Ni2SiGe (Heusler): finding the pressure that gives the wanted density

The question here is which pressure gives Ni2SiGe (Heusler) a density of 8.16 g/cm³, within 0.02 g/cm³. I calculated it with r2SCAN in VASP. The only settings available for runs are 0, 4, 8 and 12 GPa.

The first run, at 0 GPa, gives 7.67 g/cm³. The result so far is too low. Since pressure raises the density, I moved to 8 GPa, which gives 8.00 g/cm³. A straight line through the last two runs reaches the target at about 11.9 GPa. The nearest setting available is 12 GPa, which gives 8.15 g/cm³. This meets the target of 8.16 g/cm³ within the tolerance, and I stopped after three runs.